We want to know at what biaxial strain in the (001) plane the mean nearest-neighbour distance of EuTiO3 (I4/mcm) comes to 2.0343 Å, give or take 0.0010 Å. To find out, we run LDA in the unnamed plane-wave code. Calculations are limited to this set: -1.2, 0, +1.2 and +2.4 %.

Starting at 0 %, we obtain 2.0438 Å.

It helps to remember that stretching a crystal usually moves its atoms apart. Our value is too high, so −1.2 % is the next setting on the right side, and it gives 2.0341 Å.

That is close enough to 2.0343 Å, and the search ends after two runs.